The aim is to find the pressure that brings the maximum zone-centre phonon frequency without LO shift of ZrO2 (P4_2/nmc) to 641.07 cm⁻¹, within 2.00 cm⁻¹. Each run is a PBE calculation in CP2K. For reference, the available settings are 0, 2.5, 5 and 7.5 GPa, and no others.

The first run, at 0 GPa, gives 619.45 cm⁻¹. Since the first run already used the outermost setting and fell short, only one side of the range is left to try. With 2.5 GPa, the value comes out at 635.28 cm⁻¹. Since the change was in the right direction but too small, we continue to 7.5 GPa, which yields 652.38 cm⁻¹. The last two points define a straight line that meets the target at about 4.2 GPa. At 5 GPa, the closest available setting, the value is 642.28 cm⁻¹. The value is now close enough to 641.07 cm⁻¹, and the search ends after four runs.